This search goes through 9 films with (10-10) faces that contain indium, one at a time, until one shows a work function of 3.5 eV within 0.1 eV. Method: PBEsol in Quantum ESPRESSO 7.5.

From earlier calculations, mean nearest-neighbour distance for each candidate is as follows.

```
candidate,crystal structure,film,mean nearest-neighbour distance (Å)
InCuO2(10-10),R-3m,4.8 Å,1.870
Sc2InN3(10-10),P-3m1,5.6 Å,2.025
Nb3InN4(10-10),–,"10 Å, In at the surface",2.170
LaInPt(10-10),P-62m,13.2 Å,2.874
VInC2(10-10),P6_3mc,11.8 Å,1.945
Y2In(10-10),P6_3/mmc,9.2 Å,3.092
ScInN2(10-10),R-3m,5.6 Å,2.078
Ti2InN3(10-10),P-3m1,8.0 Å,1.930
In3Ag2(10-10),P-3m1,12.2 Å,2.812
```

The choice follows earlier results for films with (10-10) faces that contain indium: those with a larger mean nearest-neighbour distance mostly have a smaller work function. The search begins with InCuO2(10-10), whose work function is 5.4 eV. The value lies above the target. A larger mean nearest-neighbour distance is called for, and In3Ag2(10-10), at 2.812 Å, gives 4.2 eV. That is too high, so the next candidate should have a larger mean nearest-neighbour distance: Y2In(10-10), with 3.092 Å, which gives 3.5 eV. Found after three runs: this crystal is within the tolerance of the target value.